Search over biaxial strain in the (100) plane for Sr2VO4 (I4/mmm), target volume per atom 13.618 Å³ within 0.009 Å³, using MACE-MPA-0 in MACE. Only -1.5, -1, -0.5 and 0 % are available as settings.

First run at 0 %: 13.743 Å³. Value too high. Because stretching a crystal usually gives it more volume, the search moves to −0.5 %. Result: 13.678 Å³. By a linear estimate the target lies at about −0.96 %. Next run at −1 %, the nearest setting: 13.616 Å³. The target of 13.618 Å³ is met within tolerance, so the search stops here.